The question addressed here is which pressure gives Rh (fcc) a lattice parameter a of 3.772 Å, with a tolerance of 0.002 Å. The answer is obtained from PBEsol calculations in ABINIT. Runs can be carried out at 0, 2, 4, 6 and 8 GPa only.

An initial calculation at 6 GPa yields 3.757 Å. At this stage the result is too low. It is known that pressure usually shortens the lattice parameters. The search therefore moves to 4 GPa, where the calculated value is 3.765 Å. A straight line through the last two runs reaches the target at about 2.3 GPa. The nearest available setting is 2 GPa, which gives 3.773 Å. The result matches the target within the tolerance, and the workflow stops after three runs.

For reference, all runs described above are summarised below in chronological order.

| pressure (GPa) | a (Å) |
|---|---|
| 6 | 3.757 |
| 4 | 3.765 |
| 2 | 3.773 |